We run UPET with PET-MAD-S 1.6+D3(BJ) at several values of the share of I replaced by Cl until the density of IF3 (Cmc2_1) lies within 0.1 g/cm³ of 2.6 g/cm³. The setup permits runs at 25, 50, 75 and 100 %. No intermediate or further settings enter the calculation.

We begin with a run at 25 %. It gives 4.1 g/cm³. An extreme setting opens the search, and its result exceeds the target. The remaining candidates therefore all lie on one side. The protocol now runs 50 % and records 3.7 g/cm³.

The value moves toward the target but falls short, so we go further, to 75 %, and obtain 3.2 g/cm³. Since the last step helps but does not reach the target, we move on to 100 % and find 2.6 g/cm³. That meets the tolerance, so no further run is needed.